Which biaxial strain in the (0001) plane gives the target density in Mg2ZnO3 (P-3m1)

Which biaxial strain in the (0001) plane gives Mg2ZnO3 (P-3m1) a density of 4.753 g/cm³, within 0.020 g/cm³? This is found by calculation, with rigid-ion Morse in LAMMPS 22 Jul 2025. No setting other than -2.4, -1.2, 0, +1.2 and +2.4 % can be run.

The search begins at 0 %, which gives 4.787 g/cm³.

The value so far is too high. Since stretching a crystal usually lowers its density, the next setting is +1.2 %, on the side this points to. It gives 4.709 g/cm³. No setting meets the tolerance. The target of 4.753 g/cm³ lies between the results for 0 % and +1.2 %, which are neighbouring settings, but neither is close enough. The nearer is 0 %, at 4.787 g/cm³. A straight line between the two results reaches 4.753 g/cm³ at about +0.5 %.